# Locating a wanted minimum direct gap among single layers

Among 9 single layers, one with a minimum direct gap of 1.22 eV within 0.06 eV is the goal. We compute the minimum direct gap candidate by candidate with r2SCAN+rVV10 in the unnamed plane-wave code.

The table below collects the mean nearest-neighbour distance of every candidate, taken from earlier calculations.

| candidate | mean nearest-neighbour distance (Å) |
|---|---|
| Tl2O | 2.523 |
| V2O5 | 1.682 |
| V2MoO8 | 1.708 |
| Ge2SnSe3S3 | 2.493 |
| BiSb5Te6Se3 | 2.978 |
| Ag2WSe4 | 2.437 |
| ZnSn2O3 | 2.099 |
| GeSnO2 | 2.032 |
| Th2SeS5 | 2.509 |

The search draws on a trend among single layers: in earlier results, those with a larger mean nearest-neighbour distance mostly show a smaller minimum direct gap.

1. First in line is V2O5, with a calculated minimum direct gap of 2.76 eV.
2. That is too high, so the next candidate has a larger mean nearest-neighbour distance: Tl2O, at 2.523 Å. It gives 1.18 eV.

The result for Tl2O, 1.18 eV, meets the target, so the search stops after two runs.